# Finding the pressure that gives Al3Ga3As2N4 (Amm2) a chosen lattice parameter c

We want the lattice parameter c of Al3Ga3As2N4 (Amm2) to come to 25.78 Å, within 0.10 Å, and ask which pressure achieves this. The answer comes from PBE calculations in CP2K 2026.2. The choice is restricted to 0, 5, 10 and 20 GPa, since these are the only settings at which a run can be made.

Starting at 0 GPa, we find 27.69 Å.

So far the value is too high. Physics gives a clear hint here: pressure usually shortens the lattice parameters. Following that hint, we move to 5 GPa and obtain 27.15 Å.

By a straight-line estimate from the two latest runs, we need about 17.7 GPa. The closest setting is 20 GPa, which gives 25.78 Å.

This result lies within the tolerance, which completes the search.